## Finding the pressure at which Ga2Au (antifluorite) reaches a target volume per atom

We want a volume per atom of 18.8 Å³ for Ga2Au (antifluorite), within 0.1 Å³. The setting to change is the pressure. All runs are WC calculations in GPAW. The available settings are 0, 2.5, 5 and 10 GPa. Runs at any other setting are not possible.

The first run, at 0 GPa, gives 19.0 Å³. With the value too high, and knowing that pressure lowers the volume per atom, we choose 5 GPa. This run gives 18.1 Å³. Since the target falls between the results at 0 GPa and 5 GPa, we go to 2.5 GPa. There we obtain 18.5 Å³. There is no setting between 0 GPa and 2.5 GPa. The target, 18.8 Å³, falls between their results, but neither is close enough. The best we can do is 0 GPa, which gives 19.0 Å³. If the value changed linearly between the two, it would reach the target at about 1.0 GPa.

All runs described above are listed here in order.

```
pressure (GPa)	volume per atom (Å³)
0	19.0
5	18.1
2.5	18.5
```